A search of films that contain silicon for a given ionisation energy

Given 9 films that contain silicon, we look for one whose ionisation energy equals 4.4 eV within 0.1 eV, calculating candidates one by one with PBE in the unnamed code. For each candidate, the band gap from earlier calculations is:

```
candidate,crystal structure,film,band gap (eV)
SiC(10-10),wurtzite,"10.7 Å, H-capped",2.8
Si5Sn(11-20),P3m1,"4.0 Å, H-capped",2.1
SiGeO4(001),P2_1,21.4 Å,2.7
TiSiO4(100),Cmmm,15.7 Å,0.9
SiGe(010),Amm2,"5.9 Å, H-capped",1.4
Al4SiC2(11-20),R-3m,7.1 Å,0.3
SnGeSiC(11-20),R3m,3.8 Å,0.8
MgSiP2(110),I-42d,4.1 Å,1.4
LiSiNO(100),Pca2_1,5.2 Å,3.4
```

Earlier results for films that contain silicon show that those with a larger band gap mostly have a higher ionisation energy. This guides the choice of the next candidate.

The first run concerns MgSiP2(110) and gives 5.6 eV.

The value exceeds the target, so the choice moves to a smaller band gap. Al4SiC2(11-20) (0.3 eV) gives 4.1 eV.

Drawing a straight line through the last two points gives a target band gap of about 0.5 eV. The candidate closest to this is SnGeSiC(11-20), with 0.8 eV. It yields 4.9 eV.

The search stops here after three runs. The rule and the data collected up to this point place the band gap of the wanted crystal between 0.3 eV and 0.8 eV, and none of the remaining candidates falls in that range. Of all results, Al4SiC2(11-20)'s value of 4.1 eV came closest.